To identify which of 12 crystals of three elements has a volume per atom of 10.256 Å³, within 0.500 Å³, candidates are calculated singly with PBEsol in the unnamed plane-wave code.

Each candidate is listed below with its mean atomic mass, which is already known.

| candidate | structure | mean atomic mass (u) |
|---|---|---|
| Nb6BC3 | Amm2 | 60.43 |
| LiLaIn6 | P4/mmm | 104.35 |
| VMo7C4 | P3m1 | 64.22 |
| Ga3Sb2As | I-4m2 | 87.94 |
| NiIrRu2 | P3m1 | 113.26 |
| B3As2N | Cmc2_1 | 32.71 |
| ZrHf3O8 | I-42m | 62.89 |
| Ge3SnO8 | C2 | 38.72 |
| Ti5V3O16 | P1 | 27.01 |
| CuAgRu | P3m1 | 90.83 |
| Al5Co2Pt3 | Cmmm | 83.80 |
| ScInN2 | Cm | 46.95 |

The choice of candidates follows a trend seen in earlier results for crystals of three elements, where a higher mean atomic mass mostly goes with a larger volume per atom.

First, Ge3SnO8 is calculated. Its volume per atom is 15.361 Å³. The value lies above the target, so Ti5V3O16, whose mean atomic mass is lower at 27.01 u, is calculated next. It gives 10.370 Å³. The search ends here, since this crystal meets the target within the tolerance.